### Selection by maximum zone-centre phonon frequency without LO shift within a set of crystals that contain nickel

Which of the 10 crystals that contain nickel has a maximum zone-centre phonon frequency without LO shift of 395 cm⁻¹, within 10 cm⁻¹? To answer this, candidates were calculated one after another with PET-OMat-S in UPET. For reference, the previously calculated mean nearest-neighbour distance of each candidate is given in the table.

\begin{tabular}{lr}
\hline
candidate & mean nearest-neighbour distance (Å) \\
\hline
NiRuSi (P-62m) & 2.4309 \\
Ni2Sn (P6\_3/mmc) & 2.5290 \\
CoNiRu2Si8 (P2/m) & 2.3486 \\
CoNi3SiGe (P3m1) & 2.3442 \\
Ni4BC (I422) & 2.1076 \\
Fe6Co6NiPt (P4mm) & 2.4508 \\
GaNi5Hg4 (P4/m) & 2.5863 \\
Mg2FeNi4RhC2 (I4/mmm) & 2.0679 \\
Fe6CoNi (Amm2) & 2.4573 \\
CoNiB (Ima2) & 2.1186 \\
\hline
\end{tabular}

In previous work on crystals that contain nickel, crystals with a larger mean nearest-neighbour distance were found for the most part to have a lower maximum zone-centre phonon frequency without LO shift. This observation informed the order in which candidates were examined.

The first candidate, Fe6CoNi, gave a maximum zone-centre phonon frequency without LO shift of 296 cm⁻¹. To raise the value, a candidate with a smaller mean nearest-neighbour distance was selected. CoNi3SiGe, with 2.3442 Å, gave 364 cm⁻¹. The result lies below the target. The next candidate, CoNiB, has a smaller mean nearest-neighbour distance (2.1186 Å) and gave 505 cm⁻¹. On the basis of the results obtained so far and the rule that guided the search, the sought crystal should have a mean nearest-neighbour distance between 2.1186 Å and 2.3442 Å. None of the untried candidates falls within this range. The closest value found was that of CoNi3SiGe, at 364 cm⁻¹.